# Reaching a target longitudinal speed of sound in PbSe (rock salt) by varying the share of Pb replaced by Mg

The question: at which share of Pb replaced by Mg does the longitudinal speed of sound of PbSe (rock salt) reach 4.5 km/s, within 0.1 km/s? Calculations with PBEsol in VASP answer it. Runs are available only at 0, 25, 50, 75 and 100 %.

We begin at 50 %. The result is 3.9 km/s.
This value is too low. One run does not show which way to go. So a second run is made at 100 %, and it gives 5.4 km/s.
A straight line through the last two runs reaches the target at about 70 %. The nearest available setting is 75 %. It gives 4.5 km/s.
That result is close enough to the target of 4.5 km/s. The search stops here.